## Finding the pressure that gives Si2SnO6 (C2) a chosen lattice parameter c

Wanted is the pressure at which the lattice parameter c of Si2SnO6 (C2) comes to 5.7075 Å, give or take 0.0090 Å. The answer comes from calculations with PET-OMat-S in UPET. Results can be obtained at 0, 1.5, 3 and 6 GPa only.

At 0 GPa, the first calculation gives 5.7749 Å.
So far the value is too high. It is known that pressure usually shortens the lattice parameters. This points to 1.5 GPa as the next setting. The result is 5.7060 Å.
This is within the tolerance. The search ends.
The runs, interpolated, place exactly 5.7075 Å near 1.47 GPa.